We want to find the biaxial strain in the (001) plane at which TiMoSi4 (Amm2) has a volume per atom of 14.300 Å³, with a tolerance of 0.010 Å³. To do this, we run PBE calculations in VASP at several settings. Only a fixed set of settings is available for the runs, namely 0, +1, +2 and +3 %.

A first run at +1 % returns 14.360 Å³. The result so far is too high. Since stretching a crystal usually gives it more volume, the next setting should lie on the side that corrects this, so we ran 0 %, which gave 14.296 Å³. This result meets the target within the tolerance, so we stopped the search at this point. If we interpolate between the runs, the setting for exactly 14.300 Å³ comes out at about +0.06 %.